### Choice of biaxial strain in the (001) plane for a target minimum direct gap of Ga2SbAs (P-4m2)

We search for the biaxial strain in the (001) plane that brings the minimum direct gap of Ga2SbAs (P-4m2) to 0.378 eV, within 0.007 eV, using r2SCAN calculations in GPAW. The available settings are limited to -2.4, -1.2, 0 and +1.2 %.

We start at 0 % and obtain 0.315 eV. Since the value is too low and one point gives no direction, -2.4 % is tried next, giving 0.374 eV. With the target of 0.378 eV met within tolerance, no further run is needed. The search took two runs.